Let us ask at what biaxial strain in the (0001) plane the minimum direct gap of BaAlSiH (P3m1) equals 1.28 eV, allowing a tolerance of 0.01 eV. The answer comes from calculations with PBE, made in SIESTA. For this question the available settings are -2.4, -1.6, -0.8 and 0 %, and the answer must be drawn from among them.

The first run, at −0.8 %, gives 1.21 eV.

That lies below the target, but from one point we cannot yet tell the direction. A second run at −2.4 % gives 1.28 eV. This lies within the tolerance of the target, so the search ends after two runs.